Calculations with EAM in LAMMPS were used to find the thickness of a film with (110) faces giving CoPt (P4/mmm) a mean nearest-neighbour distance of 2.585 Å, within 0.001 Å. Runs were possible only at the following settings: 5.6, 7.5, 9.4 and 11.3 Å.

The run at 5.6 Å came first and gave 2.567 Å.

After the first run at an extreme setting gave a value that was too low, the search was limited to settings on one side. The result for 9.4 Å was 2.585 Å.

The result fell within the tolerance, and no further runs were needed.